## Which of the crystals that contain mercury has the wanted elastic constant C13?

Among 10 crystals that contain mercury, we look for one with an elastic constant C13 of 40 GPa, within 1 GPa. The elastic constant C13 is calculated with PET-OMat-S+D3(BJ) using UPET, for one candidate after another.

The following table shows the volume per atom of the candidates, as found in earlier calculations.

| candidate | structure | volume per atom (Å³) |
|---|---|---|
| MgHgTe2 | R3m | 34.01 |
| Cd3HgSeS3 | P3m1 | 26.23 |
| Zn3HgSe4 | P3m1 | 24.28 |
| MgZn3Hg2Se6 | P31m | 25.33 |
| Cd3HgTe3S | R3m | 32.11 |
| Mg3HgSeS3 | P3m1 | 24.03 |
| ZnCdHgSe3 | P3m1 | 26.89 |
| Cu2HgGeTe4 | I-42m | 28.22 |
| CdHgAsBr | R3m | 31.47 |
| ZnHgI4 | P-4m2 | 37.80 |

Among crystals that contain mercury, earlier results show a general pattern: where the volume per atom is larger, the elastic constant C13 is mostly lower. This helps guide the search.

First we calculate ZnHgI4 and obtain 10 GPa. Below the target: a smaller volume per atom is needed, and Cd3HgSeS3, at 26.23 Å³, gives 40 GPa. This crystal therefore meets the target, and the search stops after two runs.